This study addressed the pressure required for a volume per atom of 10.59 Å³ in ZrHfSi2O8 (I-4m2), within 0.04 Å³. The volume per atom was calculated with WC using SIESTA 5.4.2. Only the settings 0, 5, 10, 15 and 20 GPa were available for the calculations.

The starting point was 15 GPa, with a result of 10.22 Å³.

It is known that pressure lowers the volume per atom. As the current value was too low, 5 GPa was tried next and yielded 10.61 Å³.

The result was accordingly accepted as matching the target of 10.59 Å³, and the search was stopped.